Finding the biaxial strain in the (110) plane at which Ca2SiO4 (I4/mmm) has a desired band gap

This study addressed the biaxial strain in the (110) plane required for a band gap of 4.233 eV in Ca2SiO4 (I4/mmm), within 0.008 eV. The band gap was calculated with PBEsol using Quantum ESPRESSO 7.5. Only the settings -1, 0, +1 and +2 % were available for the calculations.

At 0 %, the initial run resulted in 4.297 eV. The result exceeded the target. Since one run could not indicate the direction, a further run followed at +1 %, which gave 4.253 eV. Continuing in the same direction beyond the last setting, a run at +2 % gave 4.211 eV. The results for +1 % and +2 %, adjacent among the available settings, enclosed the target of 4.233 eV, but both missed the tolerance. With 4.253 eV, +1 % was the closer of the two. A linear estimate between them located the target near +1.5 %.